The task is to find, among 10 crystals of space group P3m1, one with a minimum direct gap of 2.449 eV to within 0.080 eV. Candidates are calculated one by one with revPBE in PySCF. The geometries were taken from an earlier relaxation with r2SCAN.

The known mean atomic masses of the candidates are as follows.

| candidate | mean atomic mass (u) |
|---|---|
| ZnTe | 96.5 |
| ZnSe | 72.2 |
| Ga3AsP2 | 57.7 |
| ZnS | 48.7 |
| Al3AsP2 | 36.3 |
| LaScO3 | 46.4 |
| Zn4TeSe2S | 72.4 |
| Pb4Te2SeS | 149.4 |
| In3AsP2 | 80.2 |
| MgPbTeSe | 109.5 |

For crystals of space group P3m1, earlier calculations indicate that the minimum direct gap is mostly smaller where the mean atomic mass is higher. The selection of candidates follows this trend. MgPbTeSe is taken first. Its minimum direct gap is 1.833 eV. The value lies below the target, so ZnTe, whose mean atomic mass of 96.5 u is lower, is calculated next, giving 1.415 eV. Against expectation, the result for ZnTe is further off, and the mean atomic mass alone cannot be relied upon. With the result below the target, Ga3AsP2 follows, having a mean atomic mass of 57.7 u, which is lower. Its result is 1.234 eV. The value for Ga3AsP2 departs from the target rather than approaching it, so the mean atomic mass is only a partial guide. With the result below the target, Al3AsP2 follows, having a mean atomic mass of 36.3 u, which is lower. Its result is 2.474 eV. With the target of 2.449 eV met within the tolerance, the search ends here, after four runs, with this crystal.